# Adjusting share of Na replaced by Ag in Na2Se (antifluorite) until the mean nearest-neighbour distance matches the target

Goal: a mean nearest-neighbour distance of 2.7691 Å for Na2Se (antifluorite), within 0.0080 Å, by tuning the share of Na replaced by Ag. Calculations: r2SCAN in VASP 6.6.1. Runs are possible at 0, 37.5, 62.5 and 100 % and at no other setting.

The first run, at 37.5 %, gives 2.8238 Å.
The value is above the target. To find out which way to move, I ran 62.5 %, which gives 2.7957 Å.
By a straight line through the last two results, the target lies at about 86 %. I ran the nearest setting, 100 %, and got 2.7675 Å.
That matches 2.7691 Å within tolerance. Done.